Finding the pressure at which Si4PbC7 (P-6) reaches a given lattice parameter a

The question was which pressure gave Si4PbC7 (P-6) a lattice parameter a of 5.3215 Å, within 0.0009 Å. It was answered with calculations using PBE+D3(BJ) in Quantum ESPRESSO 7.5. Only the settings 0, 1, 2 and 3 GPa were available for the runs.

A first calculation was made at 1 GPa. The result was 5.3275 Å. The current value was too high, and pressure usually shortens the lattice parameters. Accordingly, 3 GPa was chosen as the next setting. Its run gave 5.3157 Å. Following a straight line through the last two points, the target was expected at about 2.0 GPa. The next run, at 2 GPa, gave 5.3215 Å. The tolerance was met at this point, and the search ended.